### Ta3NbO10 (Amm2): biaxial strain in the (001) plane required for a given minimum direct gap

Problem: at which biaxial strain in the (001) plane does the minimum direct gap of Ta3NbO10 (Amm2) reach 2.86 eV, within 0.02 eV? Calculations with PBEsol in VASP answer this. The set of settings for which results can be obtained is limited to -3.6, -2.4, -1.2 and 0 %.

The search begins at 0 %, where the value is 2.72 eV. The first run, made at the end of the available range, gave too low a value. This leaves the settings on one side only. Of these, -1.2 % is next, and it yields 2.86 eV. The result lies within the tolerance, and the search stops here, after two runs.